Target for Th2Zn (I4/mcm): lattice parameter c of 5.5422 Å, tolerance 0.0200 Å. The setting varied is share of Th replaced by La. Calculations use r2SCAN in the unnamed plane-wave code. The available settings are 0, 25, 50, 75 and 100 %, and no others can be run.

First run at 50 % gives 5.2813 Å. Too low, and the direction is not yet known. Second run at 75 %: 5.1494 Å. Drawing a line through the last two results gives about 1 %. At 0 % the result is 5.5368 Å. Close enough to the target of 5.5422 Å. Search finished.